Using RPBE in GPAW 26.7.0, we searched among 13 crystals that contain carbon for one whose density is 10.7 g/cm³, allowing a deviation of 0.3 g/cm³, and calculated the candidates one by one.

The table below gives the mean atomic mass of each candidate, which was known before the search began.

| candidate | structure | mean atomic mass (u) |
|---|---|---|
| TaSiC2 | P3m1 | 58.3 |
| TaC | zinc blende | 96.5 |
| TaNbC2 | P4/mmm | 74.5 |
| CO2 | P3_121 | 14.7 |
| SiC | P6_3mc | 20.0 |
| GeC | rock salt | 42.3 |
| ZnCO3 | R-3c | 25.1 |
| ZrTa2C3 | I4/mmm | 81.5 |
| SiC | P3m1 | 20.0 |
| TiC | zinc blende | 29.9 |
| SiC | Pmma | 20.0 |
| Si5SnC6 | P31m | 27.6 |
| TiSiC2 | P3m1 | 25.0 |

Within crystals that contain carbon, earlier results show the mean atomic mass and the density rising together for the most part, with a higher mean atomic mass mostly meaning a higher density, and this informed the order of the search.

The search opened with SiC (Pmma), which gave 3.0 g/cm³. This is too low, so we turned next to a crystal with a higher mean atomic mass, namely ZrTa2C3, whose mean atomic mass is 81.5 u. It gave 11.4 g/cm³. From a linear estimate based on the last two results we expected the target near a mean atomic mass of 76.4 u, so we took TaNbC2, the closest remaining candidate at 74.5 u, and obtained 10.9 g/cm³. This is the crystal that was sought, so the search ended here after three runs.